**Searching among crystals that contain strontium for a given longitudinal speed of sound**

The task is to find which of 10 crystals that contain strontium has a longitudinal speed of sound of 6.5 km/s, within 0.1 km/s. The longitudinal speed of sound is calculated with SevenNet-l3i5+D3(BJ) in SevenNet 0.13.0, one candidate at a time. The table below lists the mean nearest-neighbour distance of each candidate, as known from earlier calculations.

\begin{tabular}{lrr}
\hline
candidate & structure & mean nearest-neighbour distance (Å) \\
\hline
SrHf2PbO6 & Pmm2 & 2.1625 \\
Ba3SrCl4F4 & I4mm & 2.7632 \\
Sr4SeS3 & Pm-3m & 3.0255 \\
Ba2SrZr3O9 & P4/mmm & 2.2725 \\
SrTe & rock salt & 3.3098 \\
Sr2SiCO6 & R32 & 1.6489 \\
SrSnO2 & P2\_1/c & 2.2203 \\
Sr4Se3S & Pm-3m & 3.0829 \\
Sr2Ca2BiSbO & I4mm & 2.7695 \\
Sr2HfTiO6 & P4mm & 2.0977 \\
\hline
\end{tabular}

Among crystals that contain strontium, a larger mean nearest-neighbour distance has mostly gone together with a lower longitudinal speed of sound in earlier results, and the search makes use of this.

Starting with Sr4Se3S, we find a longitudinal speed of sound of 4.3 km/s. The value falls short, so we pick Sr2HfTiO6, whose mean nearest-neighbour distance is smaller at 2.0977 Å. It yields 6.5 km/s. This crystal is therefore the one we were looking for.